The aim is to determine at which share of Al replaced by Ga the density of AlBN2 (P3m1) reaches 3.984 g/cm³, within 0.100 g/cm³. This is addressed with calculations at the PBEsol level in VASP 6.6.1. Calculations are available only at 0, 33.3, 66.7 and 100 %.

The search begins at 0 %, where the result is 3.327 g/cm³.
A value that is too low at the very edge of the range leaves only one direction open. Accordingly, 66.7 % is tried next, with a result of 4.644 g/cm³.
On a linear estimate from the last two points, the target would be met at about 33 %. A run at 33.3 %, the nearest setting available, gives 3.996 g/cm³.
The result meets the target of 3.984 g/cm³ within the tolerance, so the search stops after three runs.